## Protocol: finding a chosen Young's modulus within a set of crystals that contain tin

The Young's modulus is to be calculated with vdW-DF-cx in SIESTA 5.4.2, one crystal at a time, until one of 8 crystals that contain tin is found with a value of 58.82 GPa, within 2.00 GPa.

The following values of mean nearest-neighbour distance come from earlier calculations on the candidates.

| candidate | mean nearest-neighbour distance (Å) |
|---|---|
| LiMgPtSn (F-43m) | 2.8088 |
| SnS2 (R-3m) | 2.6091 |
| SnTe2 (R-3m) | 3.0286 |
| Li2SnPb (P4/mmm) | 3.0305 |
| CsSnCl3 (cubic perovskite) | 3.0223 |
| Mg2Sn (antifluorite) | 2.9455 |
| SnSe2 (R-3m) | 2.7558 |
| SrCdSnH2 (P3m1) | 2.0636 |

A guide for the search comes from earlier results for crystals that contain tin. Within this group, a larger mean nearest-neighbour distance mostly goes with a lower Young's modulus.

1. Candidate 1 is SnSe2, giving 42.01 GPa.
2. The result lies below the target, which points to a smaller mean nearest-neighbour distance. The next candidate is SnS2, with 2.6091 Å, and it gives 58.63 GPa.

With this the search is complete. This crystal meets the target of 58.82 GPa within the tolerance.